For ScInN2 (P-4m2), the biaxial strain in the (001) plane giving a band gap of 1.241 eV within 0.006 eV is searched for, using PBEsol as implemented in Quantum ESPRESSO. The settings considered here are restricted to -2, -1, 0, +1 and +2 %.

At −2 %, a value of 1.179 eV is obtained. The first calculation used the setting at one end of the range and gave a value below the target. The search was accordingly restricted to the remaining side, where −1 % yielded 1.210 eV. A straight line through the last two runs reaches the target at about 0.0 %. The nearest available setting, 0 %, gives 1.239 eV. With this value, the target of 1.241 eV is met within the tolerance, so the search was ended after three runs.